## Finding the biaxial strain in the (100) plane at which Cs5Sr2As3 (I4/mmm) has the wanted minimum direct gap

The question for Cs5Sr2As3 (I4/mmm) is at which biaxial strain in the (100) plane its minimum direct gap reaches 0.48 eV, within 0.01 eV. We answer it with LAK calculations in VASP 6.6.1. The crystal structures were relaxed beforehand with PBE, a different method from the one used for these values. The calculations can be done at -0.75, 0, +0.75 and +1.5 % and at no other settings.

The first run, at +1.5 %, gives 0.42 eV. The first run already used the setting at the end of the range, and its value came out too low. Only settings on one side remain, so the next run used +0.75 %, which gave 0.48 eV. That meets the target of 0.48 eV within the tolerance, which ends the search after two runs.